To find the thickness of a film with (10-10) faces at which W2MoN3 (P-62m) has a mean nearest-neighbour distance of 2.1118 Å (within 0.0030 Å), calculations were run with PET-MAD-S 1.6 using UPET 0.3.1. Within this data set, results can only be looked up at 4.3, 8.6, 12.9 and 17.2 Å.

A first run is made at 4.3 Å. It gives 2.0835 Å.

The first run used a setting at one end of the available range, and its value came out too low. Only settings on one side of it remain, so the next run uses 8.6 Å. It gives 2.1134 Å. This is within the tolerance, and the search ends after two runs.